Searching crystals that contain potassium for a target Young's modulus

The question here is which of the 12 crystals that contain potassium comes to a Young's modulus of 35.0 GPa, to within 2.0 GPa. Calculations are done one candidate at a time, with PET-MAD-S 1.6+D3(BJ) in UPET.

For each candidate, the volume per atom is already known from earlier calculations and is given here.

```
candidate         volume per atom (Å³)
KLaBrCl3 (R3m)                    31.0
CsK2P (Heusler)                   32.4
KLaBr4 (R-3m)                     34.6
KHgSb (P6_3/mmc)                  33.0
KYS2 (R-3m)                       25.4
KNaSe (P4/nmm)                    30.4
K4AgAuP2 (C2/m)                   26.9
KLuS2 (R-3m)                      24.0
KLaBr3Cl (R3m)                    33.4
KCoO2 (R-3m)                      10.9
RbK5F6 (C2/m)                     19.0
KAgTe (P4/nmm)                    29.3
```

Earlier results for crystals that contain potassium show that those with a larger volume per atom mostly have a lower Young's modulus, and this guided the choice of candidates. KLaBrCl3 is calculated first and gives 29.9 GPa. With the result too low, the next choice is KNaSe, which has a smaller volume per atom (30.4 Å³). The calculation gives 28.2 GPa. Against expectation, KNaSe took the result away from the target. Clearly more than volume per atom is involved. The search proceeds with the remaining candidates. To bring the value up, a candidate with a smaller volume per atom is needed. K4AgAuP2, whose volume per atom is 26.9 Å³, gives 34.7 GPa. This crystal is therefore the one sought, and the search ends here.